We search 14 films that contain selenium for one with a work function of 5.511 eV, within 0.060 eV, and calculate the work function with PBEsol in VASP for one candidate at a time.

The following table collects the mean nearest-neighbour distance of the candidates from earlier calculations.

```
candidate          crystal structure                     film  mean nearest-neighbour distance (Å)
Bi3Se2S(11-20)                 P-3m1                    4.5 Å                                2.631
Sn5Se2O8(100)                      –  12 Å, Se at the surface                                2.126
Bi4Te2Se(11-20)                 R-3m                   11.0 Å                                2.954
TiSe(100)                          –  10 Å, Se at the surface                                2.490
Ti3SeO5(100)                       –  14 Å, Se at the surface                                1.975
InAgSe2(11-20)                  R-3m                    5.9 Å                                2.694
Cd2SnTeSe2(11-20)              P-3m1                    6.3 Å                                2.822
Bi2SeO2(100)                  I4/mmm                    5.8 Å                                2.390
ScPb2Se3(001)                      –   8 Å, Pb at the surface                                2.783
MnNi2Se3(001)                      –   8 Å, Ni at the surface                                2.393
GeSb2Se4(11-20)                 R-3m                    5.8 Å                                2.504
Lu3Sn2Se5(110)                     –  10 Å, Sn at the surface                                2.778
NiCuSe2S2(110)                  P2/m                    5.8 Å                                2.261
CoNiSe4(110)                    P2/m                    8.7 Å                                2.332
```

Among films that contain selenium, a larger mean nearest-neighbour distance mostly goes with a smaller work function, according to earlier results. The search uses this to pick candidates.

The first candidate is Bi2SeO2(100), and its work function comes out at 4.265 eV.

Too low. We therefore turn to Ti3SeO5(100), whose mean nearest-neighbour distance is smaller at 1.975 Å, and obtain 5.531 eV.

The result identifies this crystal as the one sought, which completes the search.